Finding the strain along [010] under uniaxial stress at which Nb2O5 (P2/m) reaches a wanted band gap

We look for the strain along [010] under uniaxial stress at which Nb2O5 (P2/m) has a band gap of 3.830 eV (to within 0.010 eV), using HSE06@PBE in GPAW. The geometries used here come from earlier relaxations with r2SCAN. Runs can be performed at -3, -2, -1 and 0 %, but not at any intermediate setting.

Our first run is at 0 % and gives 3.533 eV.

Our first choice was an extreme setting, and its result was too low. All remaining candidates therefore lie on one side, and -1 % comes next, with a result of 3.636 eV.

Fitting a straight line to the last two runs gives about -2.9 %. Running at -3 %, the nearest setting, yields 3.828 eV.

This matches the target of 3.830 eV within the tolerance, so the search ends.